To identify which of 11 crystals of three elements has a volume per atom of 23.18 Å³, within 0.60 Å³, candidates are calculated singly with AM05 in Quantum ESPRESSO.

The mean atomic mass of each candidate is already known and is listed below.

```json
[
  {"candidate": "ZnHgP", "structure": "half-Heusler", "mean atomic mass (u)": 98.98},
  {"candidate": "MgRh2O4", "structure": "spinel", "mean atomic mass (u)": 42.02},
  {"candidate": "PbSnS2", "structure": "R-3m", "mean atomic mass (u)": 97.51},
  {"candidate": "HfSi5N8", "structure": "F-43m", "mean atomic mass (u)": 30.78},
  {"candidate": "HfTiN2", "structure": "P4/mmm", "mean atomic mass (u)": 63.59},
  {"candidate": "BaAg2S2", "structure": "P-3m1", "mean atomic mass (u)": 83.44},
  {"candidate": "NbRuN2", "structure": "P-6m2", "mean atomic mass (u)": 55.50},
  {"candidate": "ZrVC2", "structure": "P-6m2", "mean atomic mass (u)": 41.55},
  {"candidate": "In3Sb2As", "structure": "I-4m2", "mean atomic mass (u)": 110.48},
  {"candidate": "SrCu2S2", "structure": "I4/mmm", "mean atomic mass (u)": 55.77},
  {"candidate": "ZrHfO4", "structure": "P-4m2", "mean atomic mass (u)": 55.62}
]
```

In earlier results for crystals of three elements, the volume per atom is mostly larger when the mean atomic mass is higher. This relation is used to select the next candidate.

1. The calculation for SrCu2S2, chosen first, gives a volume per atom of 17.14 Å³.
2. The result is too low. The next candidate, HfTiN2, has a higher mean atomic mass (63.59 u) and gives 10.46 Å³.
3. Against the rule of thumb, HfTiN2 moved the result away from the target. The mean atomic mass is therefore not the only factor, and the search goes on. With the result too low, the search turns to a higher mean atomic mass. In3Sb2As, with 110.48 u, gives 32.65 Å³.
4. A straight line through the last two results puts the target at a mean atomic mass of about 90.47 u. Of the remaining candidates, BaAg2S2 comes nearest (83.44 u) and gives 23.02 Å³.

The result agrees with the target of 23.18 Å³ within the tolerance. The search ends with this crystal.